## Which pressure gives Li2Se (antifluorite) the band gap I want

To find the pressure at which the band gap of Li2Se (antifluorite) comes to 3.64 eV, give or take 0.01 eV, I did a series of HSEsol runs in VASP 6.6.1. All structures come from an earlier relaxation with PBEsol. I have 0, 2, 4, 6 and 8 GPa to choose from when setting up runs, and nothing in between.

At 0 GPa the result is 3.73 eV. Since the starting setting was already an extreme one and the result was too high, I could only move in one direction. The next run, with 2 GPa, gives 3.69 eV. Drawing a straight line through the last two results puts the target near 4.5 GPa. So next is 4 GPa, giving 3.64 eV. This lies within the tolerance, which ends the search after three runs.